Candidates: 12 crystals of three elements. Target volume per atom 40.952 Å³ ± 0.800 Å³. One calculation per candidate, PET-OMat-S+D3(BJ), UPET 0.3.1.

Candidates with their known mean atomic mass:

```
candidate  structure  mean atomic mass (u)
Zn5Te3Se2      I-4m2                    87
Cd3Te2Se        P3m1                   112
SnPbI4          P2/m                   139
Ti3GeO8         P312                    29
HfSi5N8           Pm                    31
In2SeS          P3m1                    85
HfSiS         P4/nmm                    80
BaBrF         P4/nmm                    79
Al6GaAs7       I-4m2                    54
ScAlO3            Cm                    24
W3MoSe8         Pmm2                   107
Hg2SO4          P2/c                    71
```

Among crystals of three elements, those with a higher mean atomic mass have mostly had a larger volume per atom in earlier results, so the search uses mean atomic mass as a guide.

Run 1, Al6GaAs7: volume per atom 22.802 Å³.

This is too low, so the next candidate has a higher mean atomic mass: SnPbI4, with 139 u. It gives 41.084 Å³.

That meets the target of 40.952 Å³, so this crystal is the one looked for. Stopped after two runs.